The biaxial strain in the (10-10) plane at which the minimum direct gap of ScTlS2 (P6_3/mmc) reaches 1.79 eV, within 0.01 eV, was determined from PBE calculations performed with Quantum ESPRESSO. Runs can be performed only at the settings -1.2, 0, +1.2 and +2.4 %, and no intermediate values are accessible.

At 0 %, a value of 1.69 eV was obtained. The first result is below the target, so a second point at +1.2 % was calculated to find the direction of change. A value of 1.75 eV was obtained.

The target is reached at about +2.0 % according to a straight line through the last two results. At +2.4 %, the closest available setting, 1.79 eV was found. This is within the tolerance, and the search was therefore ended.